Target: a Fermi velocity of 7.8 ×10⁵ m/s for ZrNbN2 (P4/mmm), within 0.1 ×10⁵ m/s, set by biaxial strain in the (001) plane. Runs use PBE in the unnamed plane-wave code. The choice of setting is restricted to 0, +1.2, +2.4 and +3.6 %.

At 0 %, the first result is 8.2 ×10⁵ m/s. The first run used an extreme setting and gave a value that is too high, which leaves settings on one side only. The next is +2.4 %, giving 7.8 ×10⁵ m/s. The result is within the tolerance, so the search stops here, after two runs.